For LiCl (rock salt), the question is which strain along [001] under uniaxial stress gives a uniaxial stress of -0.64 GPa, with a tolerance of 0.06 GPa. The runs use PET-OMat-S in UPET 0.3.1. Calculations are available only at -1.6, -0.8, +0.8 and +1.6 %.

The search begins at +1.6 %, which gives 0.55 GPa.

The value found up to this point is too high. More stretching needs more tensile stress, so the search moves to +0.8 %, where the result is 0.30 GPa.

A straight line through the last two runs reaches the target at about -2.21 %. The nearest available setting is -1.6 %, which gives -0.66 GPa.

The target is reached within the tolerance, and the search finishes here.